The aim was a lattice parameter c of 11.5772 Å for GaAgHg2Se4 (I-42m), with a tolerance of 0.0300 Å, reached by varying the share of Se replaced by S. All runs were done in VASP at the PBEsol level. Runs were available for 0, 25, 50, 75 and 100 %, and only for these.

At 100 %, the starting point, the result was 11.1687 Å. Next came 75 %, which gave 11.3027 Å. It was chosen because the first run, made at an extreme setting, had given a value that was too low, leaving settings on one side only. The straight line through the last two points crossed the target at about 24 %. At 25 %, the nearest setting, the result was 11.5890 Å. Since this met the target within the tolerance, the search was complete after three runs.